For HfTiSi4 (F222), the question is what pressure gives a volume per atom of 14.78 Å³, within 0.04 Å³. Runs at different settings were calculated in CP2K with PBE. It should be kept in mind that runs are possible only at 0, 2.5, 5 and 7.5 GPa.

The first run, at 0 GPa, gives 15.27 Å³.
At this stage the value is too high. Since pressure lowers the volume per atom, the search moved to 2.5 GPa, and the calculation there gave 15.00 Å³.
A linear estimate from the last two runs gives about 4.5 GPa. The next run is therefore made at 5 GPa, the nearest available setting, and gives 14.76 Å³.
This value is within the tolerance, so 5 GPa is the answer, with 14.76 Å³. In total, three runs were needed.

For reference, the runs described so far are summarised below in the order in which they were done.

| pressure (GPa) | volume per atom (Å³) |
|---|---|
| 0 | 15.27 |
| 2.5 | 15.00 |
| 5 | 14.76 |